## Finding the pressure that gives NbW (Cmmm) the wanted density

We're searching for the pressure that gives NbW (Cmmm) a density of 13.623 g/cm³, plus or minus 0.030 g/cm³, by running PBE in SIESTA at several settings. Runs exist for 0, 3, 6, 9 and 12 GPa. Those are the only settings we can pick from.

So first we try 0 GPa. That gives 13.516 g/cm³. The current value is too low. It is known that pressure raises the density. Following that, the next setting is 6 GPa, with a result of 13.843 g/cm³. A linear estimate from the last two points puts the target near 2.0 GPa. So we go to 3 GPa, the closest available setting, and get 13.683 g/cm³. Neither 0 GPa nor 3 GPa gives a result within the tolerance of the goal, even though 13.623 g/cm³ lies between them and they are neighbours. The closer one is 3 GPa, which gives 13.683 g/cm³. Interpolating linearly between the two results, we would expect to reach the target at about 1.9 GPa.